Calculations with optB88-vdW in CP2K were run one candidate at a time to find which of 10 crystals of space group P3m1 gives an effective hole mass of 0.26 mₑ within 0.02 mₑ. Structural relaxation had been done separately, with PBE. Values of minimum direct gap for all candidates, taken from previous calculations, were as follows.

| candidate | minimum direct gap (eV) |
|---|---|
| Si4SnC5 | 2.740 |
| AlGaBN3 | 3.226 |
| AlGaB2N4 | 3.709 |
| HfSi4C5 | 1.216 |
| ScGaBN3 | 2.405 |
| Zn4Cd4SeS7 | 1.032 |
| MgCdTe2 | 0.903 |
| Al6Sb2As3P | 0.409 |
| GaInBN3 | 0.766 |
| Si4GeC5 | 3.432 |

Earlier results for crystals of space group P3m1 showed that those with a larger minimum direct gap mostly had a larger effective hole mass. This trend was used to choose the next candidate.

1. The search started with AlGaBN3, which gave 0.63 mₑ.
2. Too high. The next candidate, MgCdTe2, had a smaller minimum direct gap (0.903 eV) and gave 0.27 mₑ.

This crystal satisfied the criterion, and the search was closed.